### Finding a crystal with a target band gap among crystals that contain calcium

The aim is to find, among 14 crystals that contain calcium, a crystal whose band gap is 4.1 eV to within 0.2 eV. The band gap was computed with vdW-DF-C09 in SIESTA, one candidate at a time. The crystal structures used here had been relaxed beforehand with r2SCAN.

The mean atomic mass of every candidate is known in advance and is listed below.

```
candidate   structure  mean atomic mass (u)
SrCaRu2O6        Imm2                    43
SrCaZrVO6       F-43m                    37
CaLaAlO4         I4mm                    39
Ba2CaTi3O9      P-3m1                    40
Ca2ScTaO6      P4/mmm                    40
BaCaPd4As4     I4/mmm                    90
CaHfAl2O6         R32                    37
BaCaPd4P4      I4/mmm                    73
CaMgO2           Pmmn                    24
BaCaPd4Sb4     I4/mmm                   109
CaZrAl2O6         R32                    28
CaSn2PbO6      P4/mmm                    58
BaCaHf2O6        Amm2                    63
BaCaPd4Bi4     I4/mmm                   144
```

Among crystals that contain calcium, a higher mean atomic mass mostly goes with a smaller band gap, according to earlier results. This guides which candidate to try next.

Starting with Ba2CaTi3O9, we obtain a band gap of 1.8 eV. The value lies below the target. A crystal with a lower mean atomic mass is therefore next: CaMgO2, whose mean atomic mass is 24 u. It gives 4.3 eV. This crystal therefore meets the requirement, and no further candidates need to be calculated.